The task is to find, among 17 crystals that contain silicon, one with a band gap of 6.62 eV, to within 0.20 eV. Each candidate needs its own PBE+D3 calculation in Quantum ESPRESSO. You start from structures that were already relaxed with PBEsol. The table gives the mean atomic mass, already known, for every candidate.

| candidate | structure | mean atomic mass (u) |
|---|---|---|
| SiPbBi2 | R3m | 163.31 |
| SiO2 | rutile | 20.03 |
| Mg2SiO4 | Pbam | 20.10 |
| SiGeO4 | C2 | 27.45 |
| SiGe5P8 | Pm | 45.64 |
| SiGeO4 | Cmmm | 27.45 |
| Si2GeC | Pm | 35.20 |
| Si3N4 | P6_3/m | 20.04 |
| SiGeO4 | C222_1 | 27.45 |
| Si2GeSnO8 | Immm | 31.29 |
| SiPbSb2 | R3m | 119.70 |
| Si4GeC3 | Amm2 | 27.63 |
| Si2CO6 | C222 | 18.24 |
| ZnCu2SiTe4 | I-4 | 91.37 |
| Si3N4 | Fd-3m | 20.04 |
| Si2GeSnO8 | Pmmm | 31.29 |
| SiC2O6 | C222 | 16.46 |

Among crystals that contain silicon, those with a higher mean atomic mass mostly have a smaller band gap in earlier results, and this guides our choice.

The search begins with Si3N4 (Fd-3m). The calculation yields a band gap of 3.41 eV. That is too low, so the next candidate has a lower mean atomic mass: SiC2O6, with 16.46 u. It gives 6.73 eV. The value is close enough to 6.62 eV, so this crystal is the answer.